Among 10 crystals of space group Immm, I looked for one with a density of 5.157 g/cm³, within 0.400 g/cm³. I calculated the density with MACE-MPA-0 in MACE, one candidate at a time. I already had the mean atomic mass of each candidate. The list follows.

| candidate | mean atomic mass (u) |
|---|---|
| Ti3CN2 | 30.60 |
| Lu2TaN3O | 84.13 |
| FeW2B2 | 89.03 |
| Co2MoB4 | 36.72 |
| HfTi2CN2 | 52.37 |
| CdPb2Se2S | 119.47 |
| Rh2Ru | 102.30 |
| Cr2MoN3 | 40.33 |
| Ta2WC3 | 96.96 |
| Ti2GeSnO8 | 34.59 |

Among crystals of space group Immm, the earlier calculations mostly pair a higher mean atomic mass with a higher density. I applied this rule only to crystals of space group Immm when choosing the next candidate.

For the first candidate, Rh2Ru, I obtained 12.043 g/cm³. The value lies above the target, so I went on to Co2MoB4, whose mean atomic mass is lower (36.72 u). It gave 7.449 g/cm³. Since the result was too high, the next candidate needed a lower mean atomic mass. I chose Ti3CN2, with 30.60 u, and got 5.254 g/cm³. The value is close enough to 5.157 g/cm³, so this crystal is the one I wanted, found after three runs.